This protocol describes a search through 11 crystals of space group P-3m1 for a band gap of 2.2 eV, within 0.1 eV. The candidates are calculated one by one with PySCF at the RPBE level. Structural relaxation was done beforehand, with PBEsol. The table below lists the mean atomic mass of each candidate, which is already known.

```
candidate,mean atomic mass (u)
Pb3SeS2,127.4
Cd3SeS2,80.1
BaPb2S3,108.0
Ga2O3,37.5
Hg3SeS2,124.1
Lu2O3,79.6
BaCa2S3,52.3
YIn2N3,60.1
La2SeO2,77.8
Lu2SeO2,92.2
In2AuCl3,88.8
```

For crystals of space group P-3m1, earlier results indicate that the band gap is mostly smaller when the mean atomic mass is higher. The next candidate is chosen with this in mind.

We begin with Ga2O3. Result: 2.5 eV.

We are above the target and go to a higher mean atomic mass: the calculation for BaCa2S3, with a mean atomic mass of 52.3 u, yields 2.2 eV.

That meets the target of 2.2 eV, so the search stops with this crystal.